**Finding a crystal with a given band gap among crystals of space group R3**

Which of 11 crystals of space group R3 has a band gap of 2.92 eV, to within 0.10 eV? Calculations with HSEsol in VASP 6.6.1, one candidate at a time, answer this. The crystal structures were relaxed beforehand with PBEsol. The table below gives the mean atomic mass of each candidate, which is already known.

\begin{tabular}{lr}
\hline
candidate & mean atomic mass (u) \\
\hline
GaIn3O6 & 51 \\
ScGaIn2O6 & 44 \\
KNaNb2O6 & 34 \\
Y2ScInO6 & 43 \\
GaIn2BiO6 & 60 \\
ZnPbBi2O6 & 79 \\
Al2GaInO6 & 33 \\
Sc2AlInO6 & 33 \\
NaNb2AgO6 & 41 \\
Li4TaNbVBiO12 & 38 \\
Cr2GaCuSe6 & 71 \\
\hline
\end{tabular}

Earlier results for crystals of space group R3 show that those with a higher mean atomic mass mostly have a smaller band gap, which guides the choice.

We start with ZnPbBi2O6, which gives 2.76 eV.

The value falls short of the target, which points to a lower mean atomic mass. The next candidate is Cr2GaCuSe6, with 71 u, giving 0.00 eV.

For Cr2GaCuSe6, the result moves away from the target, which the rule of thumb did not lead us to expect. Other factors besides the mean atomic mass must play a part, so the search goes on. Since the value is too low, a crystal with a lower mean atomic mass comes next. That is NaNb2AgO6, at 41 u, and it yields 3.27 eV.

The last two results, taken on a straight line, reach the target at a mean atomic mass of approximately 44 u. The candidate closest to this value is ScGaIn2O6 (44 u), for which the result is 3.88 eV.

With ScGaIn2O6, the result moves further from the target rather than closer, so the mean atomic mass alone cannot guide the search. We keep going. Since the value is too high, a crystal with a higher mean atomic mass comes next. That is GaIn3O6, at 51 u, and it yields 2.88 eV.

This crystal is the one sought, which ends the search after five runs.